Adjusting strain along the line at right angles to a shortest lattice vector under uniaxial stress to reach a specified ionisation energy in GeBi2Te4 (single layer)

Which strain along the line at right angles to a shortest lattice vector under uniaxial stress gives GeBi2Te4 (single layer) an ionisation energy of 5.138 eV, to within 0.005 eV? This is determined by calculations with PBE in GPAW. No settings other than -1.6, 0, +0.8 and +1.6 % can be run.

The search begins at 0 %, which gives 5.197 eV. Since one run cannot show the direction, and the value is above the target, the next run is at -1.6 %. It yields 5.137 eV. This matches the target within tolerance. Two runs in total. For exactly 5.138 eV, interpolation between the runs gives about -1.573 %.